**Selecting among crystals that contain tellurium by minimum direct gap**

Among 13 crystals that contain tellurium, the one with a minimum direct gap of 1.8 eV, within 0.1 eV, was sought by calculating one candidate after another with vdW-DF-cx in SIESTA. The table below lists the formation energy of each candidate, as known from earlier calculations.

\begin{tabular}{lr}
\hline
candidate & formation energy (eV/atom) \\
\hline
MgBe3Te2S2 (R3m) & -0.734 \\
CaZnTeSe (R3m) & -1.016 \\
Ca2MgTe3 (Cc) & -1.224 \\
Ge4TeSe3 (Pm) & -0.233 \\
Al2TeSe (P-3m1) & -0.532 \\
WTeSe (P6\_3mc) & -0.221 \\
GeSnSb4Te8 (C2/m) & -0.163 \\
WMoTeSe3 (P3m1) & -0.478 \\
Mg2Zn3Te4Se (R3m) & -0.543 \\
WMoTe4 (P-6m2) & -0.129 \\
CaZnTe2 (R-3m) & -0.888 \\
MgZnTeSe (R3m) & -0.778 \\
GeSb2Te3Se (R3m) & -0.152 \\
\hline
\end{tabular}

Earlier results for crystals that contain tellurium show that those with a higher formation energy mostly have a smaller minimum direct gap, and this guided the choice of candidates.

Starting with CaZnTe2, the calculation yields 1.2 eV. Being too low, the result leads to Ca2MgTe3, a candidate with a lower formation energy of -1.224 eV/atom. Its calculation gives 3.0 eV. The two most recent results, joined by a straight line, point to a formation energy near -1.000 eV/atom, and CaZnTeSe, with -1.016 eV/atom the closest of those left, gives 1.8 eV. The value is close enough to 1.8 eV to identify this crystal as the one sought, after three runs.